At what biaxial strain in its plane does the mean nearest-neighbour distance of GaSbTeSe2 (single layer) come to 2.7222 Å, within a tolerance of 0.0020 Å? This is settled by calculations at the LDA level in CP2K. Calculations are, however, available only at 0, +1.5, +3 and +4.5 %, so the answer must be drawn from these settings alone.

A first calculation at +4.5 % produces 2.7542 Å. It is known that stretching a crystal usually moves its atoms apart. As the result obtained so far is too high, the search moves accordingly to +3 %, where the value is 2.7383 Å. A straight line through the last two runs reaches the target at about +1.5 %. The nearest available setting is +1.5 %, which gives 2.7221 Å. This agrees with the target of 2.7222 Å to within the tolerance, and the search ends after three runs.